This section determines the biaxial strain in the plane normal to [001] at which CdS (zinc blende) attains a band gap of 1.48 eV, within 0.01 eV, using r2SCAN calculations carried out in the unnamed code. Calculations are available at 0, +0.5, +1, +1.5, +2, +2.5 and +3 % and at no other settings.

Starting at 0 % gives a value of 1.54 eV. Too high a value from the first run, made at the end of the available range, leaves only one direction open. The next run therefore uses +1.5 % and gives 1.46 eV.

The linear estimate from the last two runs is about +1.12 %, and the nearest available setting, +1 %, yields 1.48 eV. With this result inside the tolerance, the search stops here, having taken three runs.